For AlAgO2 (Pna2_1), the biaxial strain in the (010) plane is sought at which the volume per atom comes to 12.53 Å³, within 0.03 Å³. Each run is a calculation with PBEsol in GPAW. The set of settings at which calculations were possible is limited to -2.4, -1.2, 0, +1.2 and +2.4 %.

The search begins at 0 %, where the value obtained is 12.66 Å³. The search has so far produced a value that is too high. As stretching a crystal usually gives it more volume, the next run is made at −2.4 %, which returns 12.40 Å³. A straight line through the last two results reaches the target at about −1.2 %. The nearest available setting is −1.2 %, which gives 12.53 Å³. With this result inside the tolerance, the search is complete after three runs.